### Selection among crystals that contain tungsten by maximum zone-centre phonon frequency without LO shift

Calculations with PET-MAD-S 1.6 in UPET 0.3.1 are carried out on 12 crystals that contain tungsten, one at a time, to find one with a maximum zone-centre phonon frequency without LO shift of 603 cm⁻¹, within 20 cm⁻¹.

The following table gives the bulk modulus of each candidate, taken from previous calculations.

| candidate | structure | bulk modulus (GPa) |
|---|---|---|
| TiW4 | Fmmm | 202 |
| AlW3C2 | P6_3/mmc | 244 |
| Zr3WSi4 | Pm | 158 |
| TaWCN | R3m | 286 |
| CaWSe4 | I4_1/a | 38 |
| Zr3W3Sb2 | R32 | 151 |
| TiAlCuW | F-43m | 154 |
| W2MoSi3Ge3 | Cm | 186 |
| TiWCN | R3m | 262 |
| AgIr2W | P4/mmm | 194 |
| WSnTe2S2 | Imm2 | 30 |
| Zr3WMo2N6 | P3m1 | 269 |

Previous calculations on crystals that contain tungsten show a tendency for the maximum zone-centre phonon frequency without LO shift to be higher when the bulk modulus is higher. This tendency informs the choice of the next candidate.

TaWCN is taken as the first candidate. The calculated maximum zone-centre phonon frequency without LO shift is 727 cm⁻¹. This is too high, so a crystal with a lower bulk modulus is chosen next: AlW3C2, with a bulk modulus of 244 GPa. It gives 672 cm⁻¹. The straight line through the two latest results reaches the target at a bulk modulus near 191 GPa. AgIr2W, whose bulk modulus of 194 GPa is the closest among those left, gives 191 cm⁻¹. The value lies below the target. The search therefore moves to TiW4, whose bulk modulus of 202 GPa is higher, and obtains 216 cm⁻¹. No candidate remains to be evaluated within the expected interval. The results obtained and the selection rule place the bulk modulus of the wanted crystal between 202 GPa and 244 GPa, and no untried candidate lies there. The nearest value found was 672 cm⁻¹, for AlW3C2.